### Tuning the volume per atom of CdTe (zinc blende) by strain along [111] under uniaxial stress

Target: a volume per atom of 34.22 Å³ ± 0.01 Å³ for CdTe (zinc blende). Parameter varied: strain along [111] under uniaxial stress. Method: PBEsol, Quantum ESPRESSO. No setting other than -1, -0.5, 0, +0.5 and +1 % can be used in the runs.

An initial run at 0 % returns 34.36 Å³. The current result is too high. It is known that stretching a crystal usually gives it more volume, so the search moves to −1 %, where the value is 34.22 Å³. The result agrees with the target of 34.22 Å³ to within the tolerance, so the search is complete after two runs.